We determine the biaxial strain in the (110) plane at which the density of NaPb3 (P4/mmm) reaches 9.19 g/cm³ to within 0.01 g/cm³, using r2SCAN calculations in VASP 6.6.1. The settings considered here are limited to -2.25, -1.5, -0.75 and 0 %.

At -2.25 %, the first run returns 9.30 g/cm³.

The result to date is too high. It is established that stretching a crystal usually lowers its density, so the search continues with -0.75 %, for which a value of 9.19 g/cm³ is obtained.

As this matches 9.19 g/cm³ within the tolerance, the procedure is complete after two runs.